### Matching a target minimum direct gap within crystals of space group C2/m

Among 13 crystals of space group C2/m we look for a crystal whose minimum direct gap is 3.02 eV to within 0.10 eV. Each candidate is calculated separately with PBE, using FLEUR. Before these calculations, the structures had been relaxed with a different method, r2SCAN. The mean atomic mass of each candidate is already known and listed below.

```
candidate   mean atomic mass (u)
La2LuAlO6                   57.6
ZrSi2GeO8                   29.0
Pb4TeSeS2                  137.4
Pb5Se3S2                   133.7
CdBiS2Br                    93.1
LiAsSe2                     60.0
Pb5SeS4                    124.3
La2AlBiO6                   61.0
Al2O3                       20.4
InCdS2Br                    74.3
SiGe3O8                     31.2
Pb6Te2SeS3                 139.5
HfTi3O8                     37.5
```

For crystals of space group C2/m, earlier results suggest that a higher mean atomic mass usually comes with a smaller minimum direct gap, so the choice follows that trend. The calculation for SiGe3O8, the first candidate, gives a minimum direct gap of 2.41 eV. The value is too low. Moving to a lower mean atomic mass, we calculate Al2O3, whose mean atomic mass is 20.4 u, and obtain 5.04 eV. Joining the last two results by a straight line gives a mean atomic mass of about 28.7 u for the target. Among those left, ZrSi2GeO8 is closest, at 29.0 u, and it gives 3.03 eV. Its result lies within the tolerance, so this is the crystal that was looked for.